Using UPET and PET-OMat-S, we look for the share of Ta replaced by Ti at which the calculated mean nearest-neighbour distance of Ta (bcc) equals 2.8740 Å, allowing a deviation of 0.0030 Å. The set of possible settings is fixed: runs can be made at 0, 25, 50, 75 and 100 %, but not at any other value.

As a starting point we take 100 %, and the result is 2.8186 Å. Run one took an extreme setting and fell short. Settings on one side are all that is left. Trying 50 % gives 2.8345 Å.

The direction was right, the distance too small. Going on to 0 %, we get 2.8727 Å. At 0 % the result of 2.8727 Å lies within the tolerance, and after three runs the search is complete.